Which of 12 crystals that contain rubidium has a band gap of 1.133 eV, within 0.200 eV? The band gap is calculated for one candidate at a time with PBE+D3(BJ) in CP2K.

Previously calculated formation energy for each candidate:

| candidate | structure | formation energy (eV/atom) |
|---|---|---|
| Rb6AsP | P-6m2 | -0.24 |
| Cs5RbI6 | P-3m1 | -1.85 |
| RbSnIBr2 | P4/mmm | -1.31 |
| Rb4PBr | P-6m2 | -0.75 |
| CsRbBr2 | P4/mmm | -1.97 |
| RbSrCl3 | Cmcm | -2.43 |
| Rb2Sn2O3 | R-3m | -1.42 |
| CsRbCl2 | P4/mmm | -2.08 |
| Cs5RbCl6 | P-3m1 | -2.16 |
| CsRbSr2Cl6 | Amm2 | -2.43 |
| RbGeIBr2 | P4/mmm | -1.23 |
| Rb3LiGe4 | Pnma | -0.26 |

Earlier results for crystals that contain rubidium show that those with a higher formation energy mostly have a smaller band gap. This guides the choice.

1. For CsRbCl2, the first candidate, the band gap comes out as 4.899 eV.
2. The value is above the target, so Rb4PBr comes next. Its formation energy, -0.75 eV/atom, is higher, and its result is 0.000 eV.
3. A straight line through the last two results puts the target at a formation energy of about -1.06 eV/atom. Of the remaining candidates, RbGeIBr2 comes nearest, with -1.23 eV/atom. It gives 0.229 eV.
4. This is too low, so the next candidate has a lower formation energy: RbSnIBr2, with -1.31 eV/atom. It gives 0.152 eV.
5. With RbSnIBr2, the result went the wrong way, so the formation energy is not all that counts. The search goes on from here. To bring the value up, Cs5RbI6 is taken next, with a lower formation energy of -1.85 eV/atom. It gives 3.905 eV.
6. A linear estimate from the last two results gives a formation energy of about -1.45 eV/atom. The closest remaining candidate is Rb2Sn2O3 (-1.42 eV/atom), which yields 1.066 eV.

It matches the target of 1.133 eV. Search complete after six runs.